Which biaxial strain in the (110) plane gives AlAs (zinc blende) a band gap of 1.962 eV, within 0.020 eV? To find out, we calculate the band gap with G0W0@PBE in ABINIT 10.8.3 at several settings. The atomic positions and cell shapes come from an earlier relaxation with PBEsol. We can carry out runs at -2.4, -1.6, -0.8 and 0 % and at no other settings.

The search opens with a run at 0 %, which gives 2.039 eV.

An extreme setting was used first, and it produced a value above what we want. The search can only go one way from there. The next run, with -0.8 %, gives 1.950 eV.

This is within the tolerance, and the search ends here after two runs.

An exact value of 1.962 eV would lie, by interpolation, at about -0.692 %.